The target is a volume per atom of 16.943 Å³ (within 0.008 Å³) for Hg2SO4 (P2/c). Calculations with rev-vdW-DF2 in VASP locate the required strain along [010] under uniaxial stress. The accessible settings are limited to -2.4, -1.6, -0.8 and 0 %.

Starting from 0 %, the result is 17.047 Å³. The value so far is too high. Since stretching a crystal usually gives it more volume, the next run uses -0.8 % and gives 16.994 Å³. The linear estimate from the last two runs is about -1.57 %. At -1.6 %, nearest to it, the result is 16.943 Å³. This value is within the tolerance, and the search stops here after three runs.

For reference, each run is given below in chronological order.

| strain (%) | volume per atom (Å³) |
|---|---|
| 0 | 17.047 |
| -0.8 | 16.994 |
| -1.6 | 16.943 |